Finding the pressure that gives LiNbO3 (R-3c) a chosen volume per atom

At which pressure does the volume per atom of LiNbO3 (R-3c) come to 10.49 Å³, within 0.02 Å³? I answered this with calculations using PBEsol in VASP 6.6.1. Only 0, 1.5, 3, 4.5 and 6 GPa can be used as settings.

The first run, at 0 GPa, gives 10.58 Å³.

I found the value to be too high. As pressure lowers the volume per atom, the next setting to try was 1.5 GPa, and it gave 10.48 Å³.

The value is within the tolerance, so the search was complete after two runs.

Interpolated between the calculated points, the setting for exactly 10.49 Å³ is roughly 1.35 GPa.